We determine the biaxial strain in the (10-10) plane at which HfTaC2 (R-3m) attains a Fermi velocity of 7.67 ×10⁵ m/s to within 0.01 ×10⁵ m/s, using rev-vdW-DF2 in CP2K. The accessible settings are restricted to -3, -2, -1 and 0 %.

The search begins at 0 %, with a result of 7.56 ×10⁵ m/s. The opening run at the edge of the range produced a value that is too low. With one side excluded, the search continues at -2 %, which yields 7.64 ×10⁵ m/s.

A straight line through the last two runs reaches the target at about -2.8 %. The nearest available setting, -3 %, gives 7.67 ×10⁵ m/s. This lies within the tolerance, and the search ends after three runs.